Which of 14 crystals of three elements has a longitudinal speed of sound of 3.4 km/s, to within 0.1 km/s? The longitudinal speed of sound is obtained candidate by candidate from PBEsol calculations in VASP.

Each candidate's volume per atom has been determined in earlier calculations. The values are as follows.

```json
[
  {"candidate": "TiNbGe2 (Cmmm)", "volume per atom (Å³)": 16.04},
  {"candidate": "AgAuS (Cmcm)", "volume per atom (Å³)": 19.89},
  {"candidate": "MgCuBi (half-Heusler)", "volume per atom (Å³)": 21.21},
  {"candidate": "Al3PN2 (I-4m2)", "volume per atom (Å³)": 13.17},
  {"candidate": "CaZn3O4 (I-42m)", "volume per atom (Å³)": 12.96},
  {"candidate": "Ta2Al3Cu (R-3m)", "volume per atom (Å³)": 14.74},
  {"candidate": "CsLiS (P4/nmm)", "volume per atom (Å³)": 25.06},
  {"candidate": "AlGaH6 (Imma)", "volume per atom (Å³)": 11.84},
  {"candidate": "GaPO4 (I-4)", "volume per atom (Å³)": 15.07},
  {"candidate": "SrGa2Au3 (P6/mmm)", "volume per atom (Å³)": 20.16},
  {"candidate": "Ca2FeH6 (Fm-3m)", "volume per atom (Å³)": 9.25},
  {"candidate": "LuYO3 (R32)", "volume per atom (Å³)": 13.88},
  {"candidate": "TaNbMo2 (P2/m)", "volume per atom (Å³)": 16.33},
  {"candidate": "ZrHfS4 (P2_1/m)", "volume per atom (Å³)": 19.43}
]
```

Earlier calculations on crystals of three elements indicate that volume per atom and longitudinal speed of sound mostly move in opposite directions: a larger volume per atom usually accompanies a lower longitudinal speed of sound. The candidates are chosen accordingly.

Calculated first, Al3PN2 has a longitudinal speed of sound of 9.1 km/s.

A result above the target calls for a crystal with a larger volume per atom. The next candidate, CsLiS (25.06 Å³), gives 3.4 km/s.

The result matches the target of 3.4 km/s within the tolerance, so this is the crystal that was looked for.